Among 8 crystals of space group C2/m, one with a maximum zone-centre phonon frequency without LO shift of 920.71 cm⁻¹, within 30.00 cm⁻¹, is to be found. Candidates are calculated one at a time with PET-OMat-S in UPET 0.3.1.

The mean atomic mass of each candidate is already known and is listed below.

| candidate | mean atomic mass (u) |
|---|---|
| Co2IrRu | 103 |
| CoNi6 | 59 |
| FeReB8 | 33 |
| MgNiO2 | 29 |
| NiRuSi4 | 45 |
| AlAuC2N4 | 38 |
| Au3BiTe4 | 164 |
| TiNb4CN4 | 49 |

Earlier results for crystals of space group C2/m show that those with a higher mean atomic mass mostly have a lower maximum zone-centre phonon frequency without LO shift. This was used to guide the choice.

First candidate: TiNb4CN4. Result: 706.12 cm⁻¹. To bring the result up, FeReB8 is calculated next, with a lower mean atomic mass of 33 u. It gives 909.43 cm⁻¹. This crystal matches the target, so the search is stopped. Total: two runs.